To identify which of 10 films that contain gallium has a band gap of 0.49 eV within 0.08 eV, we compute the band gap of individual candidates sequentially with PBE in CP2K 2026.2. For each candidate, the mean nearest-neighbour distance has been determined in earlier calculations. These values are collected below.

```
candidate,crystal structure,film,mean nearest-neighbour distance (Å)
Al2Ga5In3N10(11-20),–,"8 Å, Al at the surface",1.93
GaInAsP(11-20),R3m,4.1 Å,2.42
AgGaS2(110),I-42d,6.1 Å,2.31
Ga2Au(111),–,"7 Å, Ga at the surface",2.67
GaAuGe(111),–,"7 Å, Ge at the surface",2.66
Al5Ga2N7(110),–,"11 Å, Ga at the surface",1.88
GaInAs2(11-20),R3m,6.2 Å,2.54
Al2GaP2N(100),I-4m2,7.3 Å,2.11
GaAlAs2(110),P4/mmm,5.4 Å,2.57
GaInSbP(11-20),R3m,6.4 Å,2.55
```

The choice of the next candidate is informed by earlier results for films that contain gallium, in which the band gap tends to be smaller where the mean nearest-neighbour distance is larger.

We begin with Ga2Au(111), for which the band gap comes out as 0.00 eV.

This result is too low, so a crystal with a smaller mean nearest-neighbour distance is chosen next: GaInAs2(11-20), with a mean nearest-neighbour distance of 2.54 Å. It gives 0.50 eV.

Accordingly, this is the crystal in question, and the search ends here.